This search looks for the pressure that gives SrTiO3 (cubic perovskite) a volume per atom of 11.500 Å³. The tolerance is 0.020 Å³. Each run uses WC in SIESTA. Only 0, 2, 4 and 6 GPa can be used. Other settings are not available for runs.

At 0 GPa, the first calculation gives 11.855 Å³. So far the result is too high. Since pressure lowers the volume per atom, the search moves to 2 GPa. That run gives 11.735 Å³. The last two runs suggest, on a straight line, a setting of about 5.9 GPa. The nearest available one is 6 GPa. At 6 GPa, the value is 11.503 Å³. The target is met. The search ends here, after three runs.